Using PBEsol in VASP 6.6.1, we go through 12 crystals of space group P4/mmm that contain rhodium one at a time, looking for a linear thermal expansion coefficient at 300 K of 7.70 ×10⁻⁶/K within 0.10 ×10⁻⁶/K.

Here is the shear modulus for each candidate, taken from earlier calculations.

| candidate | shear modulus (GPa) |
|---|---|
| CuRh | 65 |
| PdRh | 103 |
| VRh | 108 |
| Al2RhIr | 105 |
| RhIr | 209 |
| ZnAlRh2 | 104 |
| PtRh | 126 |
| NbCo2Rh | 149 |
| TaCo2Rh | 153 |
| ScAlRh2 | 85 |
| NbAlRh2 | 115 |
| Al2NiRh | 86 |

Among crystals of space group P4/mmm that contain rhodium, a higher shear modulus mostly goes with a smaller linear thermal expansion coefficient at 300 K, according to earlier results. That helps us pick the next candidate.

1. The first candidate, PdRh, comes out at 9.12 ×10⁻⁶/K.
2. Since the result is above the target, we pick TaCo2Rh, with a higher shear modulus of 153 GPa. Result: 7.69 ×10⁻⁶/K.

This crystal meets the target, and we stop after two runs.